The strain along [0001] under uniaxial stress required for Ta4WN5 (P-6m2) to have a uniaxial stress of 13.4 GPa, within a tolerance of 1.0 GPa, is found through a series of r2SCAN calculations in VASP. Calculations are available only at the settings -2, -1, +1 and +2 %.

Starting at -2 %, the calculation returns -15.0 GPa.
Physical reasoning fixes the next step. The present value is too low, and more stretching needs more tensile stress, so the search continues with +1 %, giving 6.9 GPa.
The last two runs, joined by a straight line, point to roughly +1.9 %. At +2 %, the closest setting that can be used, the result is 13.3 GPa.
With 13.3 GPa at +2 %, the target of 13.4 GPa is reached after three runs.

All runs described above appear in the table below, in the order of their execution.

| strain (%) | uniaxial stress (GPa) |
|---|---|
| -2 | -15.0 |
| 1 | 6.9 |
| 2 | 13.3 |